**Matching a target minimum direct gap among crystals of two elements**

Among 9 crystals of two elements, one with a minimum direct gap of 0.9 eV, within 0.2 eV, was sought. Candidates were calculated one after another with HSE06, using the unnamed plane-wave code. Structural relaxation had been done beforehand with PBE.

The candidates are listed below with their known mean atomic mass.

```json
[
  {"candidate": "Mg3As2", "structure": "Pn-3m", "mean atomic mass (u)": 44.6},
  {"candidate": "Mg3Sb2", "structure": "Pn-3m", "mean atomic mass (u)": 63.3},
  {"candidate": "ZrO2", "structure": "P2_1/c", "mean atomic mass (u)": 41.1},
  {"candidate": "Rb2P3", "structure": "Fmmm", "mean atomic mass (u)": 52.8},
  {"candidate": "GaSb", "structure": "zinc blende", "mean atomic mass (u)": 95.7},
  {"candidate": "NiF2", "structure": "rutile", "mean atomic mass (u)": 32.2},
  {"candidate": "TiO2", "structure": "P2_1/c", "mean atomic mass (u)": 26.6},
  {"candidate": "SnO2", "structure": "rutile", "mean atomic mass (u)": 50.2},
  {"candidate": "Si7Sn", "structure": "Pmm2", "mean atomic mass (u)": 39.4}
]
```

Earlier results for crystals of two elements showed that those with a higher mean atomic mass mostly had a smaller minimum direct gap, and this guided the choice of candidates. For the first candidate, TiO2, the result was 3.9 eV. The result was too high, so a crystal with a higher mean atomic mass was taken next: Rb2P3, whose mean atomic mass is 52.8 u. It gave 1.4 eV. Taking a linear estimate through the two latest results, the target corresponded to a mean atomic mass of about 58.0 u. Mg3Sb2 came nearest with 63.3 u and gave 0.9 eV. With this result the crystal sought was found, and no further candidates were calculated.